Target: a volume per atom of 14.8 Å³ ± 0.1 Å³ for ZrHfPb2O6 (R3m). Setting varied: biaxial strain in the (11-20) plane. Method: PBE in VASP. Runs are available only at -1.2, 0, +1.2 and +2.4 %.

The first run, at +2.4 %, gives 15.3 Å³.

The current value is too high, and stretching a crystal usually gives it more volume. This points to 0 % as the next setting. It gives 14.8 Å³.

The value falls inside the tolerance, and the search ends here.